The question was which share of Sb replaced by Nb gave Sb2O5 (Cmcm) a formation energy of −1.1953 eV/atom, within 0.0700 eV/atom. It was answered with calculations using PBEsol in Quantum ESPRESSO. Only the settings 0, 25, 50, 75 and 100 % were available for the runs.

The search began at 75 %, which gave −2.3043 eV/atom. As the value fell short of the target and one run could not show the direction, a second run was made at 50 %. It returned −1.9392 eV/atom. Since the last step had not gone far enough, the next run went on to 25 %. It gave −1.5837 eV/atom. The direction was right but the distance too short, so 0 % was tried next and gave −1.2285 eV/atom. This value was accepted as within the tolerance, which ended the search.

Each run from the steps above appears in the table below, listed in the order of execution.

| share replaced (%) | formation energy (eV/atom) |
|---|---|
| 75 | −2.3043 |
| 50 | −1.9392 |
| 25 | −1.5837 |
| 0 | −1.2285 |